**Screening chlorine-doped crystals by change in volume per atom**

We searched 8 chlorine-doped crystals for a change in volume per atom of 1.168 % within 0.080 %, running rev-vdW-DF2 in CP2K 2026.2 on one candidate at a time. Values of distance to the site's neighbours for all candidates were already available from earlier calculations:

| candidate | crystal structure | defect | mean distance to neighbours (Å) |
|---|---|---|---|
| ZrHfS4 | P2/m | Cl-doped, +2% biaxial strain in the (100) plane, cell of 24 atoms | 2.734 |
| Pb3SeS2 | I4/mmm | Cl-doped, cell of 30 atoms | 3.191 |
| PdTe2 | Pa-3 | Cl-doped, cell of 24 atoms | 2.871 |
| AlAs | zinc blende | Cl-doped, cell of 54 atoms | 2.661 |
| TaWSeS3 | P3m1 | Cl-doped, cell of 24 atoms | 2.498 |
| WMoS4 | P-6m2 | Cl-doped, −1% biaxial strain in the (0001) plane, cell of 24 atoms | 2.526 |
| TaSn2Se4S2 | P3m1 | Cl-doped, cell of 36 atoms | 2.833 |
| PtTeS | P-3m1 | Cl-doped, cell of 24 atoms | 2.620 |

We relied on a trend seen earlier for chlorine-doped crystals, where those with a larger distance to the site's neighbours mostly also had a larger change in volume per atom.

First, Cl-doped AlAs was calculated and gave 0.350 %.

Too low: the next choice was Cl-doped TaSn2Se4S2, whose distance to the site's neighbours was larger at 2.833 Å. The result was 1.208 %.

With this result the crystal was identified, and the search was complete.